# Matching a target elastic constant C33 within crystals that contain titanium

Question: which of the 12 crystals that contain titanium reaches an elastic constant C33 of 177 GPa, within 10 GPa? It is answered by calculating one candidate at a time with PET-OMAD-S in UPET. The volume per atom of each candidate is known from earlier calculations:

```
candidate          volume per atom (Å³)
Ti3Sn3N8 (P-6)                    15.08
TiTa2NbC4 (I-4m2)                 10.71
TiTa5C6 (P-3m1)                   10.78
ZrHfTiN3 (P-6m2)                  10.81
TiAlPt2 (P4mm)                    15.47
TiNb2Al (P4/mmm)                  16.78
TiTaC2 (R-3m)                     10.42
TiNb2N3 (P-3m1)                   10.10
Ti8V2C3N3 (P3m1)                  11.18
Ti2AlW (P4_2/mmc)                 15.59
Ti2O3 (R-3c)                      10.16
TiTaAl2Ru4 (R-3m)                 13.99
```

For crystals that contain titanium, earlier results suggest that a larger volume per atom mostly comes with a lower elastic constant C33. The candidates are picked with this in mind. Candidate one, ZrHfTiN3, has an elastic constant C33 of 497 GPa. Since the value is too high, the search moves to a larger volume per atom. The choice is Ti2AlW (15.59 Å³), which gives 298 GPa. To bring the value down, TiNb2Al is taken next, since its volume per atom is larger (16.78 Å³). The result is 181 GPa. This is the crystal that was looked for, so the search ends here.